# A search among crystals that contain indium for a specified Debye temperature

Which of 12 crystals that contain indium has a Debye temperature of 190.6 K, within 20.0 K? The Debye temperature is calculated for one candidate at a time with SevenNet-0 in SevenNet.

Each candidate is listed below together with its known mean atomic mass.

```
candidate   structure  mean atomic mass (u)
YScAlInO6          R3                    37
In3AsPN          Imm2                    77
ScAlInBiO6         R3                    49
Al3InBP5           Cm                    36
Al3InSbAs3       Ima2                    68
Sc2GaInSe6         R3                    75
In8Ni3Ag         P422                   100
YScIn            P3m1                    83
Sc2GaInO6          R3                    37
In3SbO6            R3                    56
Sc3Al2InN6         Cm                    32
AlGaIn2Se6         Cm                    80
```

Among crystals that contain indium, a higher mean atomic mass has in earlier results mostly gone together with a lower Debye temperature. The search makes use of this tendency.

The first candidate is In8Ni3Ag, with a Debye temperature of 130.8 K.

The last value being too low, YScIn follows, with a lower mean atomic mass of 83 u. It returns 148.5 K.

The result is too low, so a crystal with a lower mean atomic mass is taken next: In3AsPN, with a mean atomic mass of 77 u. It gives 213.6 K.

The straight line through the two most recent results reaches the target near a mean atomic mass of 79 u. AlGaIn2Se6, with 80 u, is the closest candidate left. Its result is 188.7 K.

This crystal therefore meets the requirement, and the search concludes after four runs.